Calculations with LAMMPS, using Stillinger-Weber, are employed to determine the biaxial strain in the (0001) plane at which the volume per atom of ZnSe (wurtzite) equals 23.190 Å³ to within 0.030 Å³. Calculations are, however, available only at -0.75, 0, +0.75 and +1.5 %, so the answer must be drawn from these settings alone.

A first calculation at −0.75 % produces 22.571 Å³. Because stretching a crystal usually gives it more volume, a value that is too low indicates which side of the range to explore. The next run, at 0 %, yields 22.773 Å³. A linear estimate from the last two points places the target near +1.55 %, so the next run is at +1.5 %, the closest setting available. It gives 23.171 Å³. This agrees with the target of 23.190 Å³ to within the tolerance, and the search ends after three runs.